Among 10 crystals that contain arsenic, the one with a maximum zone-centre phonon frequency without LO shift of 678.5 cm⁻¹, within 10.0 cm⁻¹, is sought. The maximum zone-centre phonon frequency without LO shift is calculated for one candidate at a time, with SevenNet-0 in SevenNet.

The bulk modulus of each candidate is known from earlier calculations. The values are listed below.

| candidate | structure | bulk modulus (GPa) |
|---|---|---|
| Al2Ga3Sb4As | Imm2 | 47.2 |
| Ce2AsO2 | I4/mmm | 82.4 |
| In6AsP5 | P3m1 | 55.4 |
| Al2In3BAs6 | Cm | 56.8 |
| Li2Pt4BiAsO8 | P4mm | 74.0 |
| Ge3As4 | Fd-3m | 65.8 |
| Al2SbAs | R3m | 55.0 |
| AlGa4As5 | Imm2 | 60.0 |
| GaIn6As7 | R3m | 42.5 |
| GaB4AsP4 | R3m | 124.2 |

Earlier results are available for crystals that contain arsenic. They show that those with a higher bulk modulus mostly have a higher maximum zone-centre phonon frequency without LO shift, and the candidates are chosen accordingly.

A first calculation is made for Al2In3BAs6. It gives 550.8 cm⁻¹.

The value is too low. The next candidate, Li2Pt4BiAsO8, has a higher bulk modulus (74.0 GPa). For it, 577.3 cm⁻¹ is obtained.

This is too low. So a crystal with a higher bulk modulus is taken next: Ce2AsO2, with 82.4 GPa. It gives 417.7 cm⁻¹.

The result for Ce2AsO2 does not follow the rule of thumb. It is further from the target. More than the bulk modulus must matter. The search continues. Since the value was below the target, the search moved to a higher bulk modulus with GaB4AsP4, at 124.2 GPa, which gave 680.9 cm⁻¹.

The crystal sought has therefore been found.